Bulk modulus among crystals of two elements

For 11 crystals of two elements, the bulk modulus is calculated successively with PET-MAD-S 1.6 in UPET 0.3.1 until one is found with a value of 69.7 GPa, within 8.0 GPa. Previous calculations have established the mean nearest-neighbour distance of each candidate, and these values are summarized in the table.

```
candidate           mean nearest-neighbour distance (Å)
NaPd2 (P6_3/mmc)                                  2.796
SiC (zinc blende)                                 1.887
RuGe2 (I4/mcm)                                    2.541
NbN (I4_1md)                                      2.224
NbIr3 (Cu3Au type)                                2.758
AlCd (R-3m)                                       2.968
NbMo (Cmmm)                                       2.789
InAg5 (R32)                                       2.931
NaIn2 (P6_3/mmc)                                  3.026
Cu5Ag3 (I4/mmm)                                   2.673
SrB6 (Pm-3m)                                      1.900
```

Earlier results for crystals of two elements show that those with a larger mean nearest-neighbour distance mostly have a lower bulk modulus, and this tendency guides the choice of candidates. The first calculation concerns NbMo and yields a bulk modulus of 145.0 GPa. This result is too high, so a crystal with a larger mean nearest-neighbour distance is taken next: NaIn2, whose mean nearest-neighbour distance is 3.026 Å. It gives 32.2 GPa. According to a straight line through the two most recent results, the target corresponds to a mean nearest-neighbour distance of about 2.947 Å. The candidate closest to this value is InAg5, with 2.931 Å, and it produces 78.1 GPa. The last two results, taken along a straight line, suggest a mean nearest-neighbour distance near 2.948 Å. Among those not yet calculated, AlCd comes closest at 2.968 Å. Its result is 73.8 GPa. The result matches the target of 69.7 GPa, so this crystal is the one sought, found after four runs.